The question here is at which thickness of a film with (11-20) faces the electron affinity of CdGeN2 (R3m) reaches 4.915 eV, to within 0.006 eV. We answer it with PBE calculations in Quantum ESPRESSO 7.5. We can run calculations at 5, 6.7, 8.4 and 10 Å and at no other settings.

The search begins with a run at 8.4 Å, giving 5.002 eV. That is too high, and a single run does not show which way to go, so a second run is made at 5 Å. It gives 4.892 eV. The runs at 5 Å and 8.4 Å lie on either side of the target, so the next one is at 6.7 Å, between them, giving 4.917 eV. The result lies within the tolerance, which ends the search after three runs.

Here is the full list of runs from this section, in the order they were run.

| thickness (Å) | electron affinity (eV) |
|---|---|
| 8.4 | 5.002 |
| 5 | 4.892 |
| 6.7 | 4.917 |